It is to be determined which of 11 films with (11-20) faces reaches a surface energy of 0.7 J/m², with a tolerance of 0.1 J/m². The calculations are run one candidate at a time in UPET 0.3.1, with PET-OMAD-S.

The mean nearest-neighbour distance of each candidate, known from earlier calculations, is listed in the table below.

| candidate | crystal structure | film | mean nearest-neighbour distance (Å) |
|---|---|---|---|
| TaWN2(11-20) | P-6m2 | 5.8 Å | 2.0761 |
| AgPtBi2(11-20) | P-3m1 | 8.9 Å | 2.7533 |
| Ta2Nb2C3(11-20) | R3m | 6.2 Å | 2.0805 |
| ScTlS2(11-20) | P6_3/mmc | 9.5 Å | 2.6088 |
| Si3SnC4(11-20) | R3m | 4.8 Å | 1.8535 |
| NiAs(11-20) | NiAs type | 11.0 Å | 2.3571 |
| Si5Pb(11-20) | P3m1 | 6.0 Å | 2.3775 |
| NiS(11-20) | NiAs type | 5.1 Å | 2.2027 |
| CuRhO2(11-20) | R-3m | 6.1 Å | 1.8440 |
| Al3In2P5(11-20) | R3m | 6.0 Å | 2.3936 |
| Ca2BrCl3(11-20) | P-6m2 | 9.4 Å | 2.6446 |

Among films with (11-20) faces, a larger mean nearest-neighbour distance has mostly been found together with a lower surface energy in earlier results. The choice of the next candidate was guided by this.

The search is started with Si3SnC4(11-20). Its surface energy is found to be 2.3 J/m². With the result above the target, NiAs(11-20) is calculated next, as its mean nearest-neighbour distance of 2.3571 Å is larger. This yields 1.1 J/m². The linear estimate from the last two results is a mean nearest-neighbour distance of about 2.5250 Å. The remaining candidate nearest to that is ScTlS2(11-20), at 2.6088 Å, and it gave 0.6 J/m². This crystal matches the target of 0.7 J/m² within the tolerance and is taken as the result of the search.